Looking through crystals that contain platinum for a given maximum zone-centre phonon frequency without LO shift

This section describes a search among 9 crystals that contain platinum for a maximum zone-centre phonon frequency without LO shift of 156 cm⁻¹, allowing 5 cm⁻¹. Candidates are calculated one at a time with MACE-MPA-0 in MACE.

For each candidate, the mean nearest-neighbour distance is already known from earlier calculations, and we list it below.

| candidate | mean nearest-neighbour distance (Å) |
|---|---|
| La2PtSiO6 (R-3) | 1.99 |
| PdPt5Si5Ge (Pm) | 2.44 |
| NiPtSi (I-4m2) | 2.40 |
| Mn2FeNi4Pt (P4mm) | 2.52 |
| CoNiPtSi6 (Imm2) | 2.35 |
| Co2Ni2PtSi10 (R3m) | 2.33 |
| HfPtSiP (P4/nmm) | 2.63 |
| La2Zn3Pt3 (Amm2) | 2.73 |
| Al3CuPtIr (P4mm) | 2.60 |

Among crystals that contain platinum, a larger mean nearest-neighbour distance mostly goes with a lower maximum zone-centre phonon frequency without LO shift, as earlier results show. This tells us which candidates to try first.

The first candidate is Mn2FeNi4Pt. Its maximum zone-centre phonon frequency without LO shift is 234 cm⁻¹. Since the value is too high, we choose HfPtSiP, which has a larger mean nearest-neighbour distance of 2.63 Å. The calculation yields 246 cm⁻¹. Contrary to the rule of thumb, HfPtSiP takes us further from the target. The mean nearest-neighbour distance evidently does not decide the matter alone, and we continue. We are above the target, so a crystal with a larger mean nearest-neighbour distance comes next. For La2Zn3Pt3, with 2.73 Å, the value is 156 cm⁻¹. This is close enough to the target of 156 cm⁻¹, so this is the crystal we set out to find.